This search covers 13 crystals of three elements. The target shear modulus is 100.0 GPa, within 6.0 GPa. Candidates are calculated one after the other with PET-OMat-S in UPET. Table: volume per atom for each candidate, from earlier calculations.

| candidate | structure | volume per atom (Å³) |
|---|---|---|
| HfNbAl6 | C2/m | 16.631 |
| TiAl2Pt | P4/mmm | 15.512 |
| Ga3InN4 | P3m1 | 12.806 |
| MnFe2Ge | Heusler | 11.455 |
| Si8PbC | R3m | 19.962 |
| TiNbN2 | P-6m2 | 10.490 |
| AlFeCo2 | Cmmm | 11.598 |
| Ta5AlC6 | P-3m1 | 11.033 |
| CsZr2P2 | I4/mmm | 31.239 |
| NbTeO | Cmmm | 19.189 |
| CaTi2S4 | Imma | 21.486 |
| TiTaN2 | P-6m2 | 10.176 |
| ScAlN2 | R-3m | 9.990 |

For crystals of three elements, earlier results link volume per atom and shear modulus. A larger volume per atom mostly comes with a lower shear modulus. The choice below follows this. The first candidate, TiTaN2, gives 148.2 GPa. Above the target. Next candidate: TiAl2Pt, with a larger volume per atom of 15.512 Å³. Result: 52.1 GPa. A straight line through the last two results puts the target at a volume per atom of about 12.852 Å³. Closest among those left is Ga3InN4 (12.806 Å³), which gives 86.3 GPa. A linear estimate places the target near a volume per atom of 11.722 Å³. The next candidate is AlFeCo2 (11.598 Å³), the closest of those remaining, with a result of 98.9 GPa. This crystal is the one sought. The search ends.